The task is to bring the lattice parameter c of SrTi2GeO6 (P4/mmm) to 7.641 Å, within 0.004 Å, by changing the pressure. Each run is a PBEsol calculation in Quantum ESPRESSO. We can only run the calculation at 0, 2, 4 and 6 GPa. No other settings are available.

The first run, at 0 GPa, gives 7.716 Å. With the value too high, and knowing that pressure usually shortens the lattice parameters, we choose 2 GPa. This run gives 7.690 Å.

Fit a straight line to the last two points. It predicts the target at about 5.8 GPa. So we try 6 GPa, which gives 7.641 Å. This meets the target. The search is over after three runs.